## Setting the in-plane stress of Sn2BiSb3Te8 (Cm) through the biaxial strain in the (100) plane

Which biaxial strain in the (100) plane brings the in-plane stress of Sn2BiSb3Te8 (Cm) to 0.948 GPa? We accept anything within 0.100 GPa. To find out, we run rev-vdW-DF2 in VASP 6.6.1. There are runs at -1.5, -0.75, +0.75 and +1.5 %. Those are the only settings we can use.

We start at -1.5 %. The result is -1.014 GPa. The value came out too low. What we know is that more stretching needs more tensile stress. So -0.75 % is the sensible next step. It gives -0.497 GPa. From a straight line through the last two runs, the target sits at roughly +1.35 %. Running at +1.5 %, the closest option, gives 0.914 GPa. This meets the target 0.948 GPa within the tolerance. No more runs are needed.